**A search for a given electron affinity among films with (001) faces**

Using GPAW with PBE0@PBE, candidates from 14 films with (001) faces are calculated one by one until the electron affinity matches 0.7 eV within 0.1 eV. Structures were not relaxed with the method used here but earlier, with PBEsol. Known from earlier calculations, the band gap of each candidate is given in the following table.

| candidate | crystal structure | film | band gap (eV) |
|---|---|---|---|
| ZrGeO4(001) | I4_1/a | 5.3 Å | 6.36 |
| TaAlO4(001) | C2/m | 18.5 Å | 6.45 |
| SiO2(001) | – | 9 Å, O at the surface | 6.33 |
| CaF2(001) | Pnma | 13.9 Å | 9.19 |
| SrMgO2(001) | Pnma | 16.3 Å | 5.15 |
| Al2Ge2O7(001) | C2/c | 4.6 Å | 5.87 |
| Ba2HfO4(001) | I4/mmm | 13.3 Å | 4.76 |
| LaNbO4(001) | I4_1/a | 11.5 Å | 6.67 |
| ZnO(001) | rock salt | 6.4 Å | 3.23 |
| LiAlO2(001) | P4_12_12 | 4.7 Å | 5.87 |
| AlGaInN3(001) | P2_1 | 9.8 Å | 3.48 |
| GeO2(001) | P4_12_12 | 5.4 Å | 4.81 |
| Si5S2O8(001) | – | 9 Å, S at the surface | 4.96 |
| Zr3S2O4(001) | – | 8 Å, S at the surface | 3.40 |

Earlier results for films with (001) faces show that those with a larger band gap mostly have a smaller electron affinity, and this guides the choice. The search begins with LiAlO2(001), whose electron affinity is 1.9 eV. Too high. A larger band gap is needed, so LaNbO4(001) (6.67 eV) is next, giving 1.8 eV. With the value above the target, CaF2(001) is chosen for its larger band gap of 9.19 eV. It yields 0.7 eV. The search among the candidates therefore ends with this crystal, whose result lies within the tolerance.